### Search over the biaxial strain in the (111) plane for a desired mean nearest-neighbour distance of Fe5Mo3 (Im-3m)

The question here is at which biaxial strain in the (111) plane the mean nearest-neighbour distance of Fe5Mo3 (Im-3m) reaches 2.5474 Å, within 0.0030 Å. We answer it with PBE calculations in Quantum ESPRESSO 7.5. Only the settings 0, +1.2, +2.4 and +3.6 % were available for the runs.

A first calculation at 0 % gives a value of 2.5705 Å. The starting setting was at one end of the range, and the value it produced is too high. This leaves only settings on one side to try. We therefore continue with +1.2 %, which yields 2.5462 Å.

The result is close enough to the target of 2.5474 Å, and the search stops after two runs. If the runs are interpolated, 2.5474 Å itself corresponds to roughly +1.14 %.